### Which of the crystals of space group C2/m that contain oxygen has the desired minimum direct gap?

The aim was to find, among 12 crystals of space group C2/m that contain oxygen, a crystal whose minimum direct gap is 4.372 eV to within 0.100 eV. Each candidate was calculated separately using HSE06 in the unnamed code. The geometries used here come from an earlier relaxation with PBEsol.

Each candidate's mean atomic mass, which was available beforehand, is given below.

| candidate | mean atomic mass (u) |
|---|---|
| BaMg2Hg3O6 | 73.64 |
| Na2Cu2MoO6 | 33.18 |
| Na2Cu2WO6 | 41.17 |
| Sc2O3 | 27.58 |
| Na2GaCoO4 | 29.83 |
| Mg5Cd2O7 | 32.74 |
| MgZnO2 | 30.42 |
| Li3Ag5O4 | 52.01 |
| ScIn2Cu3O6 | 46.77 |
| AlInCu2O4 | 41.61 |
| Lu2Si2O7 | 47.10 |
| CaV2O6 | 26.44 |

For crystals of space group C2/m that contain oxygen, previous results indicate that the mean atomic mass and the minimum direct gap tend to move in opposite directions: where the mean atomic mass is higher, the minimum direct gap is mostly smaller. This informs the order of candidates. The calculation for AlInCu2O4, the first candidate, gives 2.643 eV. Since the result is below the target, I chose a crystal with a lower mean atomic mass, namely CaV2O6 (26.44 u), which gave 4.502 eV. A linear estimate from the last two results points to a mean atomic mass near 27.50 u. The closest remaining candidate is Sc2O3, at 27.58 u, which gives 5.546 eV. The result for Sc2O3 moved away from the target, against the rule of thumb, so the mean atomic mass is evidently not all that counts. Since the result is above the target, I chose a crystal with a higher mean atomic mass, namely Na2Cu2WO6 (41.17 u), which gave 3.742 eV. Draw a straight line through the last two points. It reaches the target at a mean atomic mass of roughly 36.42 u. Na2Cu2MoO6, at 33.18 u, is the closest match left. It gives 3.105 eV. This result for Na2Cu2MoO6 runs against the expected trend, so the mean atomic mass cannot be relied on entirely. Since the result is below the target, I chose a crystal with a lower mean atomic mass, namely Na2GaCoO4 (29.83 u), which gave 4.446 eV. This crystal is therefore the one that was sought.